Target: a formation energy of -1.0800 eV/atom, with a tolerance of 0.0500 eV/atom. Candidates: 10 crystals of space group Pa-3. Each is calculated in turn with MACE-MPA-0 in MACE. From earlier calculations, the mean nearest-neighbour distance of each candidate is already known:

```
candidate,mean nearest-neighbour distance (Å)
NiS2,2.17
AuSb2,2.81
MnS2,2.26
RuO2,2.02
SnSe2O6,1.77
P2C,2.19
PdS2,2.19
MoP2,2.31
NbAs2,2.57
PtSe2,2.57
```

Earlier results for crystals of space group Pa-3 show that those with a larger mean nearest-neighbour distance mostly have a higher formation energy. We use this to guide the choice. First up is NbAs2, which gives -0.0193 eV/atom. That result is too high, so a crystal with a smaller mean nearest-neighbour distance comes next: NiS2, whose mean nearest-neighbour distance is 2.17 Å. It gives -0.2437 eV/atom. The value is above the target. A smaller mean nearest-neighbour distance is therefore sought, and SnSe2O6 (1.77 Å) is calculated next, giving -1.2179 eV/atom. The result is below the target, which points to a crystal with a larger mean nearest-neighbour distance. For RuO2, with a mean nearest-neighbour distance of 2.02 Å, the value obtained is -1.0556 eV/atom. The value is within the tolerance, so the search ends with this crystal after four runs.